I want to find which of 17 crystals that contain tungsten has a phonon-limited resistivity at 300 K of 24.1 μΩ cm, within 2.0 μΩ cm. I calculate the phonon-limited resistivity at 300 K one candidate at a time with PBEsol in the unnamed code.

The Drude plasma energy of each candidate is known from earlier calculations:

\begin{tabular}{lr}
\hline
candidate & Drude plasma energy (eV) \\
\hline
PdW2B2 (Immm) & 3.646 \\
Ta2WN3 (P-6) & 4.417 \\
NbWSi2Ge2 (Cmmm) & 4.186 \\
VWSi2Ge2 (Amm2) & 3.731 \\
PtIrWMo (Pmm2) & 5.449 \\
WMo (Cmmm) & 8.131 \\
Ta2W (I4/mmm) & 7.299 \\
VWSi3Ge (P4mm) & 3.340 \\
TiAlCuW (F-43m) & 2.527 \\
WMoSi4 (Cmmm) & 2.604 \\
TiW4 (R-3m) & 5.637 \\
Ta3WSi2 (Fmm2) & 3.977 \\
WMoC (P3m1) & 6.756 \\
TaW2C3 (P-6m2) & 4.063 \\
W3Mo2 (I4/mmm) & 7.822 \\
TiWGe4 (P4/mmm) & 4.540 \\
Ta2RuW (P4/mmm) & 4.257 \\
\hline
\end{tabular}

Among crystals that contain tungsten, a higher Drude plasma energy has mostly gone with a lower phonon-limited resistivity at 300 K in earlier results, so I let that guide which candidate to try.

1. My first calculation is for WMo. The result is 5.2 μΩ cm.
2. To bring the value up I go to a lower Drude plasma energy: TiW4 at 5.637 eV gives 5.7 μΩ cm.
3. That is too low, so I take a crystal with a lower Drude plasma energy: PdW2B2, with 3.646 eV. It gives 30.4 μΩ cm.
4. The last two results define a straight line that reaches the target at a Drude plasma energy of about 4.154 eV. Of the candidates not yet calculated, NbWSi2Ge2 (4.186 eV) is closest, and its result is 14.2 μΩ cm.
5. Drawing a straight line through the two most recent results, the target corresponds to a Drude plasma energy of roughly 3.856 eV. Of the candidates left, Ta3WSi2 (3.977 eV) is nearest, and its result is 45.9 μΩ cm.
6. That is too high, so I take a crystal with a higher Drude plasma energy: TaW2C3, with 4.063 eV. It gives 24.0 μΩ cm.

That matches the target of 24.1 μΩ cm, so the search ends here after six runs.